Films that contain mercury screened for a given ionisation energy

The question is which of 11 films that contain mercury has an ionisation energy of 6.0 eV, within 0.1 eV. The ionisation energy is calculated for one candidate at a time with PBE in the unnamed plane-wave code.

The mean nearest-neighbour distance of each candidate, known from earlier calculations, is listed in the table below.

```
candidate,crystal structure,film,mean nearest-neighbour distance (Å)
MgHgTeSe(11-20),R3m,9.0 Å,2.66
Cd3Hg2SeS4(11-20),R3m,6.4 Å,2.52
CdHgTeSe(11-20),P3m1,11.4 Å,2.71
Hg5Te2S3(11-20),R3m,8.8 Å,2.56
Cd2Hg2Te3Se(11-20),R3m,9.3 Å,2.74
Sr3Hg2PbCl12(11-20),–,"8 Å, Hg at the surface",2.69
Zn2Cd2Hg2Te3S3(010),–,"9 Å, S at the surface",2.55
ZnHgO2(11-20),P3m1,5.1 Å,1.92
HgSe(110),zinc blende,6.6 Å,2.65
Mg2Hg2SeS3(11-20),R3m,8.4 Å,2.46
Cd2Hg2SeS3(11-20),P3m1,8.5 Å,2.53
```

Previous calculations on films that contain mercury mostly show a lower ionisation energy for those with a larger mean nearest-neighbour distance. The search was guided accordingly. The search is started with Cd3Hg2SeS4(11-20). Its ionisation energy is found to be 5.7 eV. The result is below the target. Mg2Hg2SeS3(11-20), whose mean nearest-neighbour distance is smaller (2.46 Å), is calculated next, and 6.0 eV is obtained. Since the result lies within the tolerance of the target, the search among the crystals is ended here, after two runs.